### Crystals of space group Cm that contain oxygen: selection of a crystal with a given effective electron mass

A crystal with an effective electron mass of 0.168 mₑ, within a tolerance of 0.020 mₑ, is sought among 11 crystals of space group Cm that contain oxygen. Calculations are performed one crystal at a time, with PBE in the unnamed plane-wave code. Earlier calculations provide the minimum direct gap for every candidate, as shown below.

```
candidate,minimum direct gap (eV)
Al2SiGeO7,3.488
Zn4CdGeO6,1.377
ZnSnBi2O6,2.894
Y2GeSnO7,3.381
La2SiGeO7,4.290
Ga2SiGeO7,2.506
MgHfO3,3.716
NaHf2HO5,2.985
ScZn2Al3O8,2.816
In2SiGeO7,2.256
MgZn4CdO6,0.812
```

Among crystals of space group Cm that contain oxygen, a larger minimum direct gap has mostly been found together with a larger effective electron mass in earlier results, and the search is guided accordingly.

1. Starting with MgHfO3, a value of 1.589 mₑ was obtained.
2. As the last result is too high, MgZn4CdO6, with a smaller minimum direct gap (0.812 eV), was calculated next and gave 0.159 mₑ.

The result lies within the tolerance, and the crystal is taken as the one that was looked for.